### Finding the biaxial strain in the (0001) plane that gives ZrHfN2 (P-6m2) the wanted volume per atom

For ZrHfN2 (P-6m2), the aim was to find the biaxial strain in the (0001) plane at which the volume per atom reaches 12.61 Å³, to within 0.04 Å³. The calculations were made with PBE in SIESTA 5.4.2. Only the settings -1.5, 0, +1.5 and +3 % can be run, and no values in between.

The first run, at 0 %, gave 12.02 Å³. It is known that stretching a crystal usually gives it more volume. As the value was too low, the next run used +1.5 %, and the result was 12.31 Å³. A linear estimate from the last two runs places the target at about +3.1 %. I ran the nearest available setting, +3 %, and obtained 12.61 Å³. As this is within the tolerance, no further runs were needed. The search took three runs in total.